**Biaxial strain in the (001) plane required for a given band gap in SiC (zinc blende)**

The search determines the biaxial strain in the (001) plane at which the band gap of SiC (zinc blende) reaches 2.696 eV to within 0.020 eV, using PBE0@PBE calculations in GPAW. Structures had previously been relaxed with PBE. The runs are restricted to -3, -2, -1 and 0 %.

The first run, at 0 %, gives 2.897 eV. With the first run at the end of the range already too high, the remaining candidates lie on one side. Of these, −1 % comes next and gives 2.787 eV. A straight line through the last two runs reaches the target at about −1.8 %, and the nearest available setting, −2 %, gives 2.692 eV. The target of 2.696 eV is thus met within the tolerance.